## The band gap of crystals that contain sodium: picking a crystal that meets a target

Here is a search problem. Which of these 15 crystals that contain sodium has a band gap of 1.3 eV to within 0.1 eV? We answer it with VASP at the PBEsol level, one candidate after another.

Here is the formation energy of each candidate, taken from earlier calculations.

```
candidate,structure,formation energy (eV/atom)
NaCu4S3,P4/mmm,-0.390
Na3Y2InS6,C2/m,-1.541
Na4IrO4,I4/m,-1.245
Na2Be2SbAs,P-6m2,-0.227
Na5ReO6,C2/m,-1.757
Na2Nb3TeS6,P-62m,-1.168
BaNaHfNbO6,F-43m,-3.054
BaNaF3,cubic perovskite,-3.295
Na2Li2SO,R-3m,-1.141
NaSe3N,R-3c,0.204
K3NaTeSO8,P3m1,-1.681
NaTi2BiO6,R3,-2.531
K3NaTe2O8,P-3m1,-1.430
NaAgO,I4/mmm,-0.823
NaAuCl2,Amm2,-0.786
```

For crystals that contain sodium, earlier results show the formation energy and the band gap mostly moving in opposite directions, so a higher formation energy suggests a smaller band gap. That guides our choice. Starting with Na2Li2SO, we get 1.8 eV. Too high a result points to a higher formation energy, and NaAgO, at −0.823 eV/atom, is calculated next, yielding 1.3 eV. So this crystal is the one we were looking for.